**Search over strain along [110] under uniaxial stress for the target density of YAgTe2 (P-42_1m)**

The question is which strain along [110] under uniaxial stress gives YAgTe2 (P-42_1m) a density of 6.60 g/cm³, within 0.01 g/cm³. It was answered by calculations with PBEsol in VASP 6.6.1. Bear in mind that we can only look at -2, -1, 0, +1 and +2 %, since those are the settings for which runs can be done here.

The first run, at +1 %, gives 6.63 g/cm³. The value so far is too high. Since stretching a crystal usually lowers its density, the next setting to try is +2 %, which gives 6.60 g/cm³. That meets the target within the tolerance, which ends the search after two runs.